## Finding the pressure at which Mg2Si (Fm-3m) reaches a target density

In this protocol the pressure is varied until the density of Mg2Si (Fm-3m), calculated with PBE in the unnamed code, matches 1.94 g/cm³ within 0.02 g/cm³. Within the present set of calculations, the setting can take only the values -2, -1, 0, 0.9, 2.1, 3, 4.5, 7, 15, 30, 50, 75 and 100 GPa, and values in between are not accessible.

The first run, at 75 GPa, gives 3.30 g/cm³. As the current result is too high and pressure raises the density, the search continues on the side this indicates, with 50 GPa. That run gives 2.98 g/cm³. Drawing a straight line through the two most recent results, we estimate that the target is reached near -31.25 GPa. We therefore run at -2 GPa, the closest available setting, and obtain 1.90 g/cm³.

The linear estimate from the last two runs places the target at roughly -0.07 GPa, so the next run is made at 0 GPa, the nearest setting available. It gives 1.98 g/cm³. A straight line through the last two runs reaches the target at about -1.00 GPa. The nearest available setting is -1 GPa, and there the calculation gives 1.94 g/cm³. The target of 1.94 g/cm³ is thus met within the tolerance, which concludes the search.